This section determines, by PBE calculations in the unnamed plane-wave code, the pressure that brings the volume per atom of PbS (rock salt) to 26.3 Å³ with a tolerance of 0.2 Å³. The set of permitted settings is limited to -2, -1, 0, 0.3, 1.5, 3, 5 and 7.5 GPa, and any run must use one of these.

Run one is made at 0 GPa and gives 27.1 Å³. The value so far is too high. Since pressure lowers the volume per atom, the next setting lies on the side this indicates, and 0.3 GPa gives 27.0 Å³. Fitting a straight line to the last two results puts the target at roughly 2.40 GPa. The closest setting that can be used is 3 GPa, and it gives 25.8 Å³. On a linear estimate from the two most recent runs, the target lies near 1.87 GPa. A run at 1.5 GPa, the nearest available setting, gives 26.4 Å³. The result is within tolerance, which concludes the search.